This search runs through 10 crystals that contain silver, one calculation at a time, until one has a bulk modulus of 113 GPa, within 3 GPa. All calculations use PET-OMat-S in UPET.

The starting point is the formation energy of each candidate, which earlier calculations have already supplied:

```
candidate,structure,formation energy (eV/atom)
CrAgTe2,P-3m1,-0.131
CdAg2SiTe4,Ama2,-0.102
ZnAg2SiSe4,I-4,-0.390
YAl3Ag2,P6/mmm,-0.299
GaCoAgAu,P4mm,0.001
MgAg2SiS4,Pmn2_1,-0.661
AgIrW2,Pmm2,0.245
NiAg3,P-6m2,0.159
In2NiAg,C2/m,-0.054
NaAl2AgTe4,I-4,-0.514
```

Earlier results for crystals that contain silver show that those with a higher formation energy mostly have a higher bulk modulus as well. This trend guides the choice among the candidates.

The calculation for CdAg2SiTe4, the first candidate, gives 33 GPa.

Since the value falls short, the search moves to AgIrW2, whose formation energy of 0.245 eV/atom is higher. It gives 258 GPa.

Joining the last two results with a straight line points to a formation energy near 0.021 eV/atom. The closest remaining candidate is GaCoAgAu, at 0.001 eV/atom, which yields 113 GPa.

This result is within the tolerance, and so this crystal is the answer to the search.